Which of 12 crystals that contain cobalt comes to a net spin moment per atom of 0.98 μB, give or take 0.04 μB? To find out, PBE calculations in VASP are run for one candidate at a time.

The table below lists the volume per atom for each candidate, taken from earlier calculations.

```
candidate              volume per atom (Å³)
Sr2CoSi2Ge (Fmmm)                      23.2
VCo2 (CdI2 type)                       11.5
Al2CoAg (R3m)                          15.0
LuIn4Co (P2/m)                         22.8
Mn4CrGa5Co10 (R-3m)                    11.7
Al2Co5Pt (R-3m)                        12.2
CoGe3P3 (P2_1)                         17.0
MnFe2Co3 (Cmmm)                        11.6
CoPb3Bi (P4_2/mnm)                     26.9
Zr2NbCo (I-42m)                        18.4
TiCoNiCu (P4mm)                        12.2
Ta2Cr2Co4Si7 (I4/mmm)                  12.5
```

Within crystals that contain cobalt, previous results suggest that a larger volume per atom usually comes with a smaller net spin moment per atom, so the volume per atom serves as a guide.

The calculation for CoPb3Bi, the first candidate, yields a net spin moment per atom of 0.18 μB.

As the result is too low, the search moves to a smaller volume per atom and takes Zr2NbCo (18.4 Å³), which comes out at 0.00 μB.

For Zr2NbCo the result departed from the target against expectation, showing that the volume per atom is only part of the picture. The search carries on from here. To bring the result up, a crystal with a smaller volume per atom is needed, and MnFe2Co3, with a volume per atom of 11.6 Å³, gives 2.28 μB.

A straight line through the last two results puts the target at a volume per atom of about 15.5 Å³. Of the candidates left, Al2CoAg comes nearest, at 15.0 Å³, and gives 0.26 μB.

The last two results, taken on a straight line, point to a volume per atom of about 13.8 Å³, so Ta2Cr2Co4Si7 is chosen, whose volume per atom of 12.5 Å³ is closest among those left. It gives 0.00 μB.

The rule of thumb fails for Ta2Cr2Co4Si7, whose result lies further from the target than before. Evidently the volume per atom is not the only factor, and the search proceeds. As the result is too low, the search moves to a smaller volume per atom and takes Mn4CrGa5Co10 (11.7 Å³), which comes out at 0.97 μB.

This result lies within the tolerance, and the crystal is the one sought.